We want the minimum direct gap of GaCuSeS (Cc) to be 0.984 eV, within 0.010 eV. The question is which biaxial strain in the (100) plane gives this. Calculations with AM05+U in VASP answer it. Only the following settings can be computed: -2.4, -1.2, 0, +1.2 and +2.4 %.

At 0 %, the first calculation gives 1.167 eV. The value exceeds the target. A second point is needed to see the trend. At +1.2 % we get 1.078 eV. By a linear estimate, the target is reached at about +2.5 %. We take +2.4 %, the nearest setting. The run gives 0.984 eV. This is within the tolerance, so the search ends.